The target is a density of 7.62 g/cm³, with a tolerance of 0.20 g/cm³. We compute candidates from 11 crystals that contain antimony one after the other, using LDA in VASP.

Each candidate comes with a known mean atomic mass, as listed here:

```
candidate            mean atomic mass (u)
BiSb6 (C2/m)                          134
Al3Ga5Sb3As5 (P3m1)                    73
Al3B3Sb2N4 (Cm)                        34
TaNbSb2 (Imm2)                        129
Ga2SbAs (P-4m2)                        84
Sb3N5 (Imm2)                           54
Mn2Co4GeSb (R-3m)                      67
Al2In10Sb10AsP (P1)                   105
BSb (P6_3/mmc)                         66
Al5SbAs2P2 (Imm2)                      47
PbSbAsO6 (P312)                        56
```

For crystals that contain antimony, earlier results link a higher mean atomic mass with a higher density in most cases. The next choice relies on this.

Candidate one is Ga2SbAs, which yields 5.60 g/cm³.

Since the result is too low, we go to a higher mean atomic mass: Al2In10Sb10AsP, at 105 u, gives 5.54 g/cm³.

The result for Al2In10Sb10AsP moves away from the target, against the rule of thumb. The mean atomic mass is not all that counts. We continue the search. To raise the result, we pick BiSb6, whose mean atomic mass is higher at 134 u. The calculation gives 7.69 g/cm³.

The value meets the target of 7.62 g/cm³ within the tolerance, so this crystal is the one we want.